Our aim was to tune the thickness of a film with (100) faces until the minimum direct gap of Sc4AlN5 (I4/m) came within 0.04 eV of 1.19 eV. All runs were done in the unnamed code with PBEsol. Only the settings 3.5, 6.9, 10.4 and 13.9 Å were possible for the runs.

We started at 3.5 Å and got 1.46 eV.
The value from the first run, at the extreme setting, was too high. With only one direction left to go, we moved on to 6.9 Å. This run gave 1.19 eV.
This meets the target of 1.19 eV within the tolerance, which ends the search.